Screening crystals of space group R-3m by volume per atom

We search 15 crystals of space group R-3m for a volume per atom of 21.1 Å³ within 2.0 Å³, computing one candidate at a time with PBE in VASP.

For each candidate you already know the mean atomic mass, as listed here.

```
candidate  mean atomic mass (u)
AgSi                         68
Rb2H3                        35
K3NaTe2                      66
Rb3SrCl                      76
Be3As2                       35
Ca2Sn2N                      66
Be3Te4                       77
Al3Ru2                       57
Zr3H2                        55
NaB3                         14
CsBr2                        98
InSb2As3                     97
Ca2AlO                       31
MgCdSe2                      74
Al3H2                        17
```

Among crystals of space group R-3m, those with a higher mean atomic mass mostly have a larger volume per atom in earlier results, and this guides our choice.

First you compute Rb2H3 and get 30.4 Å³.

That is too high, so the next candidate has a lower mean atomic mass: Al3H2, with 17 u. It gives 11.3 Å³.

Joining the last two results by a straight line, you expect the target at a mean atomic mass of about 26 u. You pick Ca2AlO, at 31 u, and get 20.5 Å³.

The value is close enough to 21.1 Å³, so this crystal is the answer.